The target is a mean nearest-neighbour distance of 2.1466 Å for NaZn2TlF6 (Pmm2), with a tolerance of 0.0020 Å. The setting varied is pressure, and each point is calculated with SevenNet-0 in SevenNet 0.13.0. Runs are restricted to 0, 2.5, 5 and 7.5 GPa, with no intermediate settings possible.

A first calculation at 0 GPa returns 2.1824 Å. The current value is too high. It is known that pressure usually brings the atoms closer together. Accordingly, 2.5 GPa comes next and yields 2.1630 Å. The last two runs, joined by a straight line, point to about 4.6 GPa. At 5 GPa, the nearest setting available, the result is 2.1474 Å. That matches the target of 2.1466 Å within the tolerance, and the search stops here.

Below is a list of all runs, from first to last.

```
pressure (GPa),mean nearest-neighbour distance (Å)
0,2.1824
2.5,2.1630
5,2.1474
```